Finding the thickness of a film with (110) faces at which TiRu2Si (Heusler) reaches a target density of states near the Fermi level

To determine at which thickness of a film with (110) faces the density of states near the Fermi level of TiRu2Si (Heusler) comes to 0.40 states/eV per atom (within 0.02 states/eV per atom), we performed a series of r2SCAN+SOC calculations with the unnamed plane-wave code. Runs can be carried out only at 6.3, 10.5, 14.7 and 18.9 Å, with no intermediate settings.

Starting at 6.3 Å, we obtain 0.57 states/eV per atom. With the first run placed at one end of the range of settings and its result too high, all remaining candidates lie on a single side. Among them, 10.5 Å comes next, and it gives 0.39 states/eV per atom. This value is within the tolerance, so the search ends after two runs.